The aim is to identify one of 13 crystals of space group R3m with a transverse speed of sound of 2.61 km/s, accurate to 0.05 km/s, and PBEsol calculations in the unnamed code are carried out candidate by candidate.

The volume per atom of each candidate is known from earlier calculations and is listed in the following table.

| candidate | volume per atom (Å³) |
|---|---|
| Sn4TeSeS6 | 24.76 |
| Al3Ga2As5 | 22.77 |
| In5SbAsP3 | 27.67 |
| Li4Ag2PbBi | 18.59 |
| Ge11Sn3 | 25.33 |
| TaGeC2 | 13.07 |
| Cu3AsSe3S | 20.18 |
| TaVC2 | 12.40 |
| ScIn3N4 | 15.13 |
| In5As3P2 | 27.04 |
| Ga3B2P5 | 16.53 |
| AlGaBi2 | 31.90 |
| Al2Ga2Sb3As | 27.25 |

Among crystals of space group R3m, earlier results indicate that a larger volume per atom mostly goes together with a lower transverse speed of sound, which served as a guide in selecting the next candidate.

1. Beginning with TaVC2, one obtains a transverse speed of sound of 2.90 km/s.
2. The value lies above the target, which points to a candidate whose volume per atom is larger. For Ga3B2P5, with 16.53 Å³, the result is 4.23 km/s.
3. The value for Ga3B2P5 departs from the target rather than approaching it, a reminder that the volume per atom is not the only factor involved. Because the last value is too high, In5SbAsP3 is chosen next for its larger volume per atom of 27.67 Å³, yielding 2.26 km/s.
4. A straight line through the last two points indicates a volume per atom of about 25.69 Å³, and Ge11Sn3, whose volume per atom of 25.33 Å³ is the nearest among the rest, returns 2.58 km/s.

As this result meets the target within the tolerance, this crystal is the one being looked for, and the search was complete after four runs.